Target in-plane stress of Zr2HfTi2N5 (I4/mmm): search over biaxial strain in the (110) plane

Which biaxial strain in the (110) plane gives Zr2HfTi2N5 (I4/mmm) an in-plane stress of 6.61 GPa, within 1.00 GPa? This is determined with PBE in VASP. Runs are possible only at the following settings: -2.4, -1.2, +1.2 and +2.4 %.

The search starts at -2.4 %, with a result of -16.29 GPa.

The current value is too low. It is known that more stretching needs more tensile stress. The next setting is therefore +1.2 %, giving 6.62 GPa.

This meets the target within the tolerance. The search ends after two runs.